Which of 14 crystals that contain silver has a formation energy of -0.330 eV/atom, within 0.030 eV/atom? To find out, the formation energy is calculated with PBEsol in GPAW 26.7.0, one candidate at a time.

From earlier calculations, the volume per atom of each candidate is already known:

<table>
<tr><th>candidate</th><th>structure</th><th>volume per atom (Å³)</th></tr>
<tr><td>Cs3AgO</td><td>P6_3/mmc</td><td>38.59</td></tr>
<tr><td>Ag2Au3Pt4Sn3</td><td>P-3m1</td><td>17.45</td></tr>
<tr><td>Ag3Pd3Sb2</td><td>I-4m2</td><td>17.12</td></tr>
<tr><td>CuAgSn2</td><td>Pmm2</td><td>20.78</td></tr>
<tr><td>Ag2BrF</td><td>P4/mmm</td><td>19.04</td></tr>
<tr><td>In8Cu2AgAu</td><td>P422</td><td>20.35</td></tr>
<tr><td>Cu2Ag3AuSn2</td><td>Amm2</td><td>16.94</td></tr>
<tr><td>AgIrW2</td><td>Pmm2</td><td>15.15</td></tr>
<tr><td>AgRu</td><td>P4/mmm</td><td>14.94</td></tr>
<tr><td>AgBiTe2</td><td>P4/mmm</td><td>28.49</td></tr>
<tr><td>Al5Ag</td><td>P2/m</td><td>16.34</td></tr>
<tr><td>TiAg4S4</td><td>I-42m</td><td>20.97</td></tr>
<tr><td>AgTeSe2</td><td>I4/mmm</td><td>22.45</td></tr>
<tr><td>AlGaAg2Te4</td><td>I-4</td><td>29.77</td></tr>
</table>

A pattern from earlier results for crystals that contain silver helps here: those whose volume per atom is larger mostly have a formation energy that is lower.

1. Calculated first, AgBiTe2 yields a formation energy of -0.026 eV/atom.
2. The result lies above the target. We move to a crystal with a larger volume per atom, Cs3AgO (38.59 Å³), and get -0.597 eV/atom.
3. The result lies below the target. We move to a crystal with a smaller volume per atom, AlGaAg2Te4 (29.77 Å³), and get -0.264 eV/atom.

After three runs, the search stops here. The pattern in the data, together with the rule behind the search, places the wanted volume per atom somewhere between 29.77 Å³ and 38.59 Å³. None of the remaining candidates lies in that interval, and the best result so far is -0.264 eV/atom, for AlGaAg2Te4.